This entry searches 14 crystals that contain zinc for an electronic permittivity of 6.365, within 0.200. Each candidate is calculated in turn with PBEsol in VASP 6.6.1. Earlier calculations give the minimum direct gap of each candidate. They are listed below.

| candidate | structure | minimum direct gap (eV) |
|---|---|---|
| ZnSiO3 | R32 | 3.6 |
| Mg2ZnCdO4 | P4mm | 2.1 |
| HfZnO3 | R3c | 3.5 |
| MgZnMo2O8 | P2 | 2.4 |
| ZnBeS2 | P-4m2 | 3.1 |
| KZn2BO3F2 | R32 | 3.8 |
| Zn3BeTe4 | P-43m | 1.8 |
| MgZnSi2O6 | R3 | 4.7 |
| Sr2ZnMoO6 | I4/m | 2.4 |
| ZnBe3O4 | Pm | 3.6 |
| Mg5ZnS6 | Cmmm | 1.6 |
| Mg3ZnTe4 | P-43m | 1.8 |
| LiZnF3 | Pnma | 4.0 |
| Mg3Zn2O5 | I4/mmm | 3.1 |

Among crystals that contain zinc, those with a larger minimum direct gap mostly have a lower electronic permittivity. The search uses this as a guide.

The first run is for Mg2ZnCdO4. Its electronic permittivity is 4.550. The result is below the target. The next candidate should have a smaller minimum direct gap. Mg5ZnS6, at 1.6 eV, gives 6.226. This crystal is the one sought. The search ends.